We ask what biaxial strain in the (001) plane brings the density of SiO2 (rutile) to 4.006 g/cm³, allowing a deviation of 0.010 g/cm³. The answer is sought through calculations with rigid-ion Morse in LAMMPS 22 Jul 2025. At our disposal are runs at the settings -1.5, 0, +1.5 and +3 % and at no others, and it is within this set that the answer has to be found.

Starting at 0 %, one obtains 3.981 g/cm³.

It is known that stretching a crystal usually lowers its density. With the current value too low, this fixes the side on which the search must continue, and the run with -1.5 % returned 4.049 g/cm³. Between -1.5 % and 0 % there is no further setting to try, and neither of them brings the result within the tolerance of the target. The closest approach is that of 0 %, which gives 3.981 g/cm³. If the result varied linearly between the two, it would reach 4.006 g/cm³ at about -0.6 %.